### Tuning the band gap of SiGeO4 (Cmmm) by strain along [001] under uniaxial stress

For SiGeO4 (Cmmm), the strain along [001] under uniaxial stress is sought at which the band gap equals 2.910 eV to within 0.020 eV. The calculations employ PBEsol and were run in VASP. Runs are possible at -2.4, -1.2, 0, +1.2 and +2.4 % and at no other settings.

The initial run was made at 0 % and produced 3.040 eV. The result lies above the target. Since one run alone does not indicate the direction of change, a further calculation was performed at −1.2 %. It gave 3.165 eV. A straight line through the last two runs reaches the target at about +1.2 %. The nearest available setting is +1.2 %, which gave 2.916 eV. The search is therefore complete, having required three runs in total.